Of 10 crystals that contain strontium, one is sought whose volume per atom comes to 13.966 Å³, within 0.400 Å³. Each candidate is calculated in turn with CHGNet 0.3.0+D3(BJ) in the chgnet package.

The mean atomic mass of the candidates, known in advance, is listed below.

| candidate | structure | mean atomic mass (u) |
|---|---|---|
| SrCl2 | fluorite | 52.84 |
| Sr2NCl | R-3m | 56.17 |
| Sr2TiSnO6 | P4/mmm | 43.78 |
| Sr2ZrSnO6 | P4/mmm | 48.12 |
| SrBrF | P4/nmm | 62.17 |
| Sr2NbAlO6 | P4/mmm | 39.11 |
| BaSrTi2O6 | Amm2 | 41.67 |
| SrTiO3 | I4/mcm | 36.70 |
| SrHfO3 | P4/mbm | 62.82 |
| BaSrZr2O6 | Imm2 | 50.34 |

The search is guided by a trend seen in earlier results for crystals that contain strontium: where the mean atomic mass is higher, the volume per atom is mostly larger as well.

The calculation for SrBrF comes first and yields 21.866 Å³.

The result is too high. A crystal with a lower mean atomic mass follows, Sr2ZrSnO6 at 48.12 u, and gives 14.107 Å³.

The result lies within the tolerance, so this crystal is the one sought. The search took two runs.